### Finding the pressure that gives Al (fcc) a chosen density

For Al (fcc), the density depends on pressure. Which value gives 2.99 g/cm³, within 0.02 g/cm³? MACE-MPA-0 calculations in MACE decide. Each run must use one of the listed settings. These are 0, 5, 10, 15 and 20 GPa.

The first run, at 0 GPa, gives 2.72 g/cm³. Our value is too low. Because pressure raises the density, the search moves toward 5 GPa. That run gives 2.87 g/cm³. Draw a straight line through the last two results. It hits the target at about 9.0 GPa. We run the nearest setting, 10 GPa, and get 3.00 g/cm³. Close enough. The target of 2.99 g/cm³ is reached, and the search ends after three runs.

Here are the runs, in the order in which they were carried out.

```
pressure (GPa)  density (g/cm³)
0                          2.72
5                          2.87
10                         3.00
```